### Which of the films with (010) faces has the wanted ionisation energy

Which of 13 films with (010) faces has an ionisation energy of 4.92 eV, within 0.10 eV? The ionisation energy is calculated for one candidate at a time, with r2SCAN in GPAW 26.7.0.

Earlier calculations give the band gap of each candidate. The table lists them.

```
candidate         crystal structure    film  band gap (eV)
Ge2Sb2Te5(010)                   Cm   6.0 Å            0.9
OsP2(010)                      Pnnm   8.8 Å            0.3
Zn2SnO4(010)                   Pbam  14.6 Å            2.0
Mg3SnPb2Se6(010)               C2/m  12.4 Å            1.1
Cd5HgS6(010)                     Cm   6.3 Å            1.9
MgCd2S3(010)                   Imm2  18.4 Å            2.4
CdBiS2Br(010)                  C2/m   8.0 Å            2.3
NbVO5(010)                       Cm   7.4 Å            2.3
Ga3As2P(010)                   Imm2  17.8 Å            1.2
AlGaS3(010)                      Cc  12.8 Å            2.5
HfSnO4(010)                    Pnc2   9.8 Å            3.0
HfSiO4(010)                    Cmmm  16.4 Å            2.1
BaCSNCl(010)                 P2_1/m   4.6 Å            4.6
```

We choose by band gap. For films with (010) faces, a larger band gap has mostly gone with a higher ionisation energy.

Cd5HgS6(010) is calculated first. Its ionisation energy is 5.99 eV. This is too high, so we need a smaller band gap. Mg3SnPb2Se6(010) has 1.1 eV. Its result is 4.42 eV. Draw a straight line through the last two results. It meets the target at a band gap of about 1.4 eV. So we try Ga3As2P(010), whose band gap is 1.2 eV. It gives 5.27 eV. Step back over the results. The rule and the values so far bound the band gap from 1.1 eV to 1.2 eV. No untried candidate fits inside these bounds. Best value reached: 5.27 eV, for Ga3As2P(010). Runs made in total: three runs.